The goal is a band gap of 0.409 eV, within 0.100 eV. The candidates are 11 crystals that contain bismuth. We compute them one by one using HSE06@PBE in GPAW. The structures were relaxed beforehand. That was done with PBEsol. Each candidate comes with a known mean atomic mass. The table shows these values.

```
candidate	structure	mean atomic mass (u)
Al5BiP4	I-4	46.8
Ca4Bi2O	I4/mmm	84.9
Ge2SnPbBi4Te10	P1	143.5
Cs2LiBiI6	P4/mmm	124.3
Ba4NaBi3O	I4/mcm	135.0
YBi2IO4	P4/mmm	87.2
LaAl2BiO6	P4_2/mcm	49.8
TaBi2SbO8	Cm	70.7
AlBiO3	R-3c	56.8
K3Bi	Fm-3m	81.6
TaPb2BiO6	C2/m	90.0
```

Among crystals that contain bismuth, earlier results link the two properties. A higher mean atomic mass mostly comes with a smaller band gap. That guides the next choice. The first candidate is Al5BiP4. Its band gap comes out at 1.895 eV. The result is too high, so the next mean atomic mass should be higher. K3Bi has 81.6 u. It gives 0.789 eV. Draw a straight line through the last two results. It puts the target at a mean atomic mass of about 93.6 u. Of the crystals left, TaPb2BiO6 comes nearest, at 90.0 u. It gives 2.665 eV. The rule of thumb fails for TaPb2BiO6. Its result is further from the target. The mean atomic mass is only part of the picture. Since the value is too high, we move to Ge2SnPbBi4Te10, which has a higher mean atomic mass (143.5 u). The result is 0.370 eV. This meets 0.409 eV within the tolerance. So the search has found its crystal.